Using VASP 6.6.1 with LDA, we locate the strain along [100] under uniaxial stress at which FeCo2Ni (P4/mmm) reaches a density of 9.497 g/cm³ to within 0.004 g/cm³. The available settings are limited to -2, -1, 0, +1 and +2 %.

A first run at 0 % gives a value of 9.518 g/cm³. So far the result is too high. From physics, stretching a crystal usually lowers its density. This points to +2 %, and the run gives 9.469 g/cm³.

A linear estimate from the last two runs places the target near +0.9 %. We run the closest available setting, +1 %, and obtain 9.495 g/cm³. The search therefore ends after three runs, since the result falls within the tolerance.